## CuBiTeO (P4/nmm): finding the biaxial strain in the (001) plane that gives the wanted strain normal to the plane

Here we look for a biaxial strain in the (001) plane that brings the strain normal to the plane of CuBiTeO (P4/nmm) to -0.6 %. The tolerance is 0.1 %. The runs use MACE-MPA-0 in MACE. Only a fixed set of settings can be run: -1, -0.5, +0.5 and +1 %.

The first try is at -1 %, and it gives 1.1 %. The last value was too high. Since a crystal that is stretched in a plane usually gets thinner across it, the right move is toward -0.5 %. The result there is 0.5 %. Draw a straight line through the last two results. It hits the target near +0.42 %. We run at +0.5 %, the closest setting we have, and get -0.5 %. This is close enough to the target of -0.6 %, and we stop after three runs.

The table below lists all of these runs, in the order they were made.

| strain (%) | normal strain (%) |
|---|---|
| -1 | 1.1 |
| -0.5 | 0.5 |
| 0.5 | -0.5 |